Search among 8 crystals with the rock-salt structure for one with an isotopically pure lattice thermal conductivity at 300 K of 14.85 W/(m K), with a tolerance of 0.70 W/(m K). The isotopically pure lattice thermal conductivity at 300 K of each candidate is calculated in turn, with PET-OMAD-S+D3(BJ) in UPET.

Below, each candidate with its mean atomic mass, which is known beforehand.

| candidate | mean atomic mass (u) |
|---|---|
| MgSe | 51.64 |
| BaTe | 132.47 |
| MgS | 28.18 |
| SrO | 51.81 |
| SrS | 59.84 |
| MgO | 20.15 |
| ZnO | 40.69 |
| NaCl | 29.22 |

For crystals with the rock-salt structure, past results show a higher mean atomic mass usually together with a lower isotopically pure lattice thermal conductivity at 300 K. Candidates are picked accordingly. SrS is calculated first and gives 13.16 W/(m K). Below target, so the next pick is SrO, whose mean atomic mass, 51.81 u, is lower. Result: 14.22 W/(m K). This is the crystal we were looking for, so the search stops here.